Calculations with WC in SIESTA are used to find, among 12 crystals of space group R-3, one whose minimum direct gap equals 2.14 eV within 0.10 eV. One candidate is calculated at a time. The crystal structures were relaxed beforehand with PBE. The mean atomic mass of each candidate is already known and is listed below.

| candidate | mean atomic mass (u) |
|---|---|
| ZnCdC2O6 | 30 |
| AlGaO3 | 29 |
| TiVO3 | 29 |
| ZnSnO3 | 46 |
| LaTaPb2O6 | 83 |
| Ba2ScTaS6 | 69 |
| GaInO3 | 47 |
| CaCdC2O6 | 27 |
| MgCdC2O6 | 26 |
| NaNbO3 | 33 |
| Li2TaNbO6 | 38 |
| Na2TaNbO6 | 42 |

For crystals of space group R-3, earlier results indicate that mean atomic mass and minimum direct gap mostly move in opposite directions. Candidates with a higher mean atomic mass are therefore expected to have a smaller minimum direct gap. For NaNbO3, the first crystal calculated, the minimum direct gap is 4.00 eV. As the result exceeds the target, the next candidate should have a higher mean atomic mass. ZnSnO3, with 46 u, yields 1.34 eV. On a straight line through the last two points, the target corresponds to a mean atomic mass of approximately 42 u. The nearest remaining crystal, Na2TaNbO6 (42 u), gives 2.10 eV. The result is close enough to 2.14 eV, so this is the crystal that was looked for. The search took three runs.